Biaxial strain in the (100) plane needed to reach a target volume per atom in TiSnS4 (Cm)

For TiSnS4 (Cm), the question is which biaxial strain in the (100) plane gives a volume per atom of 20.517 Å³, within 0.040 Å³. Calculations with r2SCAN+D3(BJ), run in VASP 6.6.1, are used to answer it. For this question, results exist at -3, -2, -1 and 0 % only.

The search starts at 0 %, and the value there is 21.386 Å³. The value so far is too high. Since stretching a crystal usually gives it more volume, the next setting to try is -1 %, which gives 21.089 Å³.

Drawing a straight line through the last two points gives about -2.9 % for the target. The nearest setting we can use is -3 %. It gives 20.492 Å³. This meets the target within the tolerance, and the search stops after three runs.